Searching crystals that contain calcium for a target band gap

The goal is to find, among 9 crystals that contain calcium, one with a band gap of 2.352 eV ± 0.090 eV. Each candidate is calculated with LDA in GPAW. Structures come from an earlier relaxation with r2SCAN. Known values of the mean atomic mass for the candidates:

| candidate | mean atomic mass (u) |
|---|---|
| BaCaCoWO6 (F-43m) | 51.62 |
| CaPd2As2 (P4/mmm) | 80.55 |
| Ca2ZrTiO6 (P4/mmm) | 31.52 |
| Ca3SeS2 (P-6m2) | 43.89 |
| CaV2O6 (C2/m) | 26.44 |
| CaC6 (Pm-3m) | 16.02 |
| CaSn3 (Cu3Au type) | 99.05 |
| SrCa2P2 (P-3m1) | 45.94 |
| SrCaSn2O6 (P4/mmm) | 46.11 |

Among crystals that contain calcium, a higher mean atomic mass has mostly gone with a smaller band gap in earlier results. The search uses this to pick candidates.

We start with CaPd2As2. Its band gap comes out as 0.000 eV. That is too low, so a crystal with a lower mean atomic mass comes next: CaV2O6, with a mean atomic mass of 26.44 u. It gives 2.721 eV. From a linear estimate, the target lies at a mean atomic mass of about 33.78 u. Among the candidates left, Ca2ZrTiO6 is closest with 31.52 u, giving 2.337 eV. This crystal matches the target of 2.352 eV, and the search ends after three runs.